The aim here is to find the biaxial strain in the (001) plane at which NbGe2 (I4/mmm) has an in-plane stress of 4.90 GPa, give or take 0.50 GPa, using calculations with HSE06 in the unnamed plane-wave code. The choice is limited, as the calculations can be carried out only at -1.5, -0.75, +0.75 and +1.5 %.

A first calculation at −0.75 % comes out at −2.77 GPa.

At this point the value is too low. It is well established that more stretching needs more tensile stress, so +1.5 % is the sensible next step. It gives 5.19 GPa. Close enough to the target of 4.90 GPa, that result ends the search.